Selection by effective electron mass from crystals of three elements

The search covers 8 crystals of three elements. Effective electron mass is calculated successively with WC in SIESTA until a value within 0.010 mₑ of 0.264 mₑ is found.

Table: band gap per candidate, from earlier calculations.

| candidate | structure | band gap (eV) |
|---|---|---|
| Cd4TeS3 | Pmm2 | 0.46 |
| KTlO | C2/m | 1.09 |
| BaSrF4 | P4/mmm | 6.68 |
| K4CdP2 | R-3m | 0.92 |
| ZrHgN2 | R-3m | 0.53 |
| Al2InF9 | P-3m1 | 5.03 |
| KNaO | half-Heusler | 1.84 |
| Al3InN4 | Pm-3m | 1.98 |

The choice of the next candidate follows a trend seen in earlier results for crystals of three elements: a larger band gap mostly comes with a larger effective electron mass.

For ZrHgN2, the first candidate, the calculation gives 0.165 mₑ.

The value is too low. KNaO, whose band gap is larger at 1.84 eV, is calculated next and gives 0.362 mₑ.

A straight line through the last two results puts the target at a band gap of about 1.19 eV. Of the candidates left, KTlO comes nearest, at 1.09 eV, and it gives 0.378 mₑ.

For KTlO, the deviation from the target increased despite the trend in band gap. The rule of thumb does not hold in every case. Since the value is above the target, K4CdP2 is chosen for its smaller band gap (0.92 eV). Result: 0.263 mₑ.

The result matches 0.264 mₑ, so this crystal is the one sought. The search ends after four runs.